### A search among crystals of three elements for a chosen minimum direct gap

We search 10 crystals of three elements for a crystal whose minimum direct gap is 2.0 eV to within 0.2 eV. Each candidate is calculated separately with revPBE, using Quantum ESPRESSO. The crystal structures used here had been relaxed beforehand with r2SCAN.

The table gives the known mean atomic mass of every candidate.

| candidate | mean atomic mass (u) |
|---|---|
| Pb6SeS5 (C2/m) | 124 |
| Na3SbS4 (I-43m) | 40 |
| CdPbTe2 (I4/mcm) | 144 |
| Na3SbO4 (I-43m) | 32 |
| Li2PbO2 (C2/c) | 51 |
| SnSiO4 (P2_1/c) | 35 |
| SiGeO4 (F-43m) | 27 |
| Na3SbSe4 (I-43m) | 63 |
| ZrSiO4 (F-43m) | 31 |
| Sc3Ga5N8 (P3m1) | 37 |

For crystals of three elements, earlier results suggest that the minimum direct gap is mostly smaller where the mean atomic mass is higher. We use this as a guide. The first candidate is CdPbTe2, and its minimum direct gap comes out as 0.4 eV. The result lies below the target, so we pick Pb6SeS5, whose mean atomic mass of 124 u is lower. Its result is 0.5 eV. This is too low, so we move to a crystal with a lower mean atomic mass: Na3SbSe4, with 63 u. It gives 1.1 eV. Because the last result is too low, the next choice is Na3SbS4, a crystal with a lower mean atomic mass (40 u). It gives 2.1 eV. The result is within the tolerance, so this is the crystal we were looking for.